At what biaxial strain in the (0001) plane does the mean nearest-neighbour distance of Si2GeSn (P-6m2) reach 2.440 Å, within 0.002 Å? To be settled by PBEsol calculations in the unnamed code. Possible settings for the runs: -1.2, 0, +1.2 and +2.4 % only.

Starting at 0 % gives 2.452 Å. As the value is too high and stretching a crystal usually moves its atoms apart, the search moves to −1.2 %. This gives 2.441 Å. This is close enough to 2.440 Å, so the search ends here, after two runs.